Which of 8 crystals of space group Cmc2_1 has a mean nearest-neighbour distance of 1.8013 Å, within 0.0070 Å? The mean nearest-neighbour distance is calculated with rigid-ion Morse in LAMMPS, one candidate at a time.

The table below gives the known mean atomic mass of each candidate.

| candidate | mean atomic mass (u) |
|---|---|
| Li2SiO3 | 15.0 |
| TiAl2O5 | 22.7 |
| Li2GeO3 | 22.4 |
| Mg3Zr2O7 | 30.6 |
| Sc2TiO5 | 27.2 |
| Li2SnO3 | 30.1 |
| Mg2ZnO3 | 27.0 |
| MgZn2O3 | 33.8 |

Among crystals of space group Cmc2_1, earlier results link a higher mean atomic mass to a larger mean nearest-neighbour distance in most cases. This guides the search.

The first candidate is Li2GeO3. Its mean nearest-neighbour distance comes out at 1.7864 Å. This is too low. So a crystal with a higher mean atomic mass is next: TiAl2O5, with a mean atomic mass of 22.7 u. It gives 1.8037 Å. This meets the target of 1.8013 Å, so the search ends here.